Calculations with PBE in VASP are carried out on 15 films with (010) faces, one at a time, to find one with an ionisation energy of 4.896 eV, within 0.080 eV. For all candidates, the band gap has already been calculated. The values are collected below.

| candidate | crystal structure | film | band gap (eV) |
|---|---|---|---|
| Mg2CdO3(010) | Immm | 6.7 Å | 1.771 |
| Ag2Te(010) | P2_1/c | 4.5 Å | 0.389 |
| GeSnN2(010) | Ima2 | 7.8 Å | 1.169 |
| BiSb3Te4S2(010) | Cm | 8.3 Å | 1.105 |
| CaMgC4(010) | Cm | 3.7 Å | 3.222 |
| SiGe3Sn2(010) | Cm | 6.4 Å, H-capped | 1.165 |
| Al2GaIn2As5(010) | Cm | 4.2 Å | 1.716 |
| GaAlN2(010) | Cm | 4.8 Å | 1.524 |
| TiZnO3(010) | Pna2_1 | 10.2 Å | 2.635 |
| SiGe2C3(010) | Cm | 6.4 Å | 0.281 |
| LaBO3(010) | P2_1/m | 7.7 Å | 3.630 |
| La2NiSnO6(010) | P2_1/c | 11.6 Å | 0.819 |
| Ba2LaTaO6(010) | C2/m | 12.3 Å | 2.320 |
| Zn2CdO3(010) | Imm2 | 15.3 Å | 0.597 |
| AlGa2P2N(010) | – | 7 Å, P at the surface | 1.736 |

Earlier results for films with (010) faces show that those with a larger band gap mostly have a higher ionisation energy. This relation is used to guide the choice of candidates. The first calculation is carried out for AlGa2P2N(010) and yields an ionisation energy of 5.527 eV. This is too high, so a crystal with a smaller band gap is chosen next: La2NiSnO6(010), with a band gap of 0.819 eV. It gives 4.900 eV. With this result the search is complete after two runs. The crystal matches 4.896 eV within the tolerance.